A maximum zone-centre phonon frequency without LO shift of 824.40 cm⁻¹, within 20.00 cm⁻¹, was sought among 11 crystals of three elements by calculating one candidate at a time with SevenNet-l3i5 in SevenNet.

The following table gives the mean nearest-neighbour distance of the candidates, taken from earlier calculations.

```
candidate	mean nearest-neighbour distance (Å)
Ti4P2C (P-62m)	2.238
Tl6Br5Cl (C2/m)	3.437
Mn2GaB2 (Cmmm)	2.022
NbAl4Mo (F222)	2.688
Fe2AsBr (P-6m2)	2.488
HgSO4 (F-43m)	1.606
Ca2VO4 (I4/mmm)	2.029
Zr3NbO8 (Pmm2)	2.080
AlIn6Sb7 (R3)	2.806
Nb2Pb4O9 (P-3m1)	2.149
Mg3Zn2S5 (I4/mmm)	2.583
```

Earlier results for crystals of three elements show that those with a larger mean nearest-neighbour distance mostly have a lower maximum zone-centre phonon frequency without LO shift. This relation was used to guide the choice of candidates.

For HgSO4, the first candidate, the calculation gave 1027.12 cm⁻¹.

This result is too high, so a candidate with a larger mean nearest-neighbour distance was taken next: Mn2GaB2, with a mean nearest-neighbour distance of 2.022 Å. It gave 818.29 cm⁻¹.

This crystal was therefore identified as the one sought, after two runs.